**Looking through crystals of space group Pmn2_1 for a target value of minimum optical phonon frequency**

Question: which of 10 crystals of space group Pmn2_1 has a minimum optical phonon frequency of 108 cm⁻¹, within 3 cm⁻¹? The minimum optical phonon frequency is calculated for one candidate at a time, with PBE in Quantum ESPRESSO 7.5.

The mean atomic mass, already known, is listed for each candidate:

```
candidate	mean atomic mass (u)
In2AsN	79.64
MgZnO2	30.42
FeSbAs	84.18
ZnCdTe2	108.25
HfNF	70.50
InAlN2	42.45
AlHO2	15.00
Cd2SeS	83.96
CdZnS2	60.48
Zr2SiPb	104.43
```

For crystals of space group Pmn2_1, earlier results link a higher mean atomic mass with a lower minimum optical phonon frequency in most cases. Candidates are picked with this in mind.

1. Starting with Zr2SiPb, the minimum optical phonon frequency comes out at 56 cm⁻¹.
2. To bring the value up, Cd2SeS is chosen (mean atomic mass 83.96 u, lower). Result: 39 cm⁻¹.
3. Contrary to the guide, Cd2SeS gives a result further from the target. The search goes on with the mean atomic mass as a rough pointer only. To bring the value up, InAlN2 is chosen (mean atomic mass 42.45 u, lower). Result: 102 cm⁻¹.
4. By a straight-line estimate the target lies at a mean atomic mass of about 38.50 u. Next is MgZnO2 (30.42 u), the closest left: 108 cm⁻¹.

Match found. The search ends with this crystal.